### Finding a given refractive index among crystals that contain calcium

Among 12 crystals that contain calcium, the aim is one with a refractive index of 1.843, within 0.040. Candidates are calculated one after another with r2SCAN+D3(BJ)-ATM in the unnamed plane-wave code.

For each candidate, the minimum direct gap is known from previous calculations:

| candidate | structure | minimum direct gap (eV) |
|---|---|---|
| SrCa2As2 | P-3m1 | 2.30 |
| CaCO3 | R-3c | 5.92 |
| Ca2H3NO6 | P-62m | 3.91 |
| CaAlNO | Pmc2_1 | 2.83 |
| CaO | rock salt | 4.57 |
| CaC2 | C2/m | 3.09 |
| Ca2AsH3O6 | P-62m | 1.56 |
| Ca4Bi2O | I4/mmm | 1.46 |
| CaCl2 | R-3m | 6.28 |
| CaSe | rock salt | 3.44 |
| CaGaAsO | P6_3mc | 2.28 |
| CaTiO3 | P4mm | 3.29 |

For crystals that contain calcium, earlier results show a lower refractive index mostly in those with a larger minimum direct gap. The search follows this.

The search begins with CaCl2, whose refractive index is 1.635. Since the value is too low, the next choice is CaCO3, whose minimum direct gap is smaller at 5.92 eV. The result is 1.623. Contrary to expectation from minimum direct gap, the result for CaCO3 lies further from the target. The search continues with another candidate. Since the value is too low, the next choice is CaO, whose minimum direct gap is smaller at 4.57 eV. The result is 1.878. This crystal is the one being sought, so the search ends after three runs.